Finding the biaxial strain in its plane that gives SrHfTe6 (single layer) a target film height

This search looks for the biaxial strain in its plane at which SrHfTe6 (single layer) reaches a film height of 9.195 Å, within 0.010 Å. I ran the calculations with MACE-MPA-0 in MACE 0.3.16. The available settings are limited to 0, +1, +2 and +4 %, and I have no runs at any other value.

I began with a run at +2 %, which gave 9.140 Å.

With the value too low and only one run done, I chose 0 % as a probe. It gave 9.254 Å.

The linear estimate from the two latest runs is +1.0 %. Taking the nearest setting, +1 %, I obtained 9.197 Å.

The result lies within the tolerance of the target, so no further runs are needed.